## Screening crystals that contain tungsten for a target density

Calculations with MACE-MPA-0 in MACE 0.3.16, done for one candidate at a time, are used to find which of 12 crystals that contain tungsten has a density of 6.4 g/cm³, within 0.4 g/cm³. Known values of mean atomic mass for all candidates:

| candidate | structure | mean atomic mass (u) |
|---|---|---|
| Zr3CoRuWSi3 | Pm | 77.97 |
| WMoO6 | Cmm2 | 46.97 |
| WO3 | Pbcn | 57.96 |
| WMo7 | Im-3m | 106.94 |
| In2W2BC | Amm2 | 103.36 |
| TiWO5 | I4mm | 44.53 |
| Cr3WO8 | Pm | 38.98 |
| TaCrWC | P-3m1 | 107.20 |
| WO3 | P6/mmm | 57.96 |
| WSiGeO6 | P2 | 42.28 |
| ZrTaW4N6 | P3m1 | 90.96 |
| WP2 | Cmc2_1 | 81.93 |

Among crystals that contain tungsten, a higher mean atomic mass has mostly gone with a higher density in earlier results, and the search uses this as a guide. First comes In2W2BC, whose density comes out as 11.3 g/cm³. This is too high, so a crystal with a lower mean atomic mass comes next: WO3 (Pbcn), whose mean atomic mass is 57.96 u. It gives 6.7 g/cm³. That is close enough to 6.4 g/cm³, so the search stops after two runs.